The biaxial strain in the (0001) plane at which the volume per atom of GaInTeSe (R3m) reaches 29.81 Å³ within 0.09 Å³ is sought. It is determined by PBE+D3(BJ) calculations with GPAW. Calculations can be carried out only at -2.4, -1.2, 0, +1.2 and +2.4 %.

At −1.2 %, a value of 28.94 Å³ is obtained.

It is known that stretching a crystal usually gives it more volume. With the current value too low, +1.2 % was therefore chosen next, and 29.85 Å³ was obtained.

With this, 29.81 Å³ is matched within the tolerance after two runs, and the search is closed.

Interpolating between the runs, a value of exactly 29.81 Å³ is expected at about +1.09 %.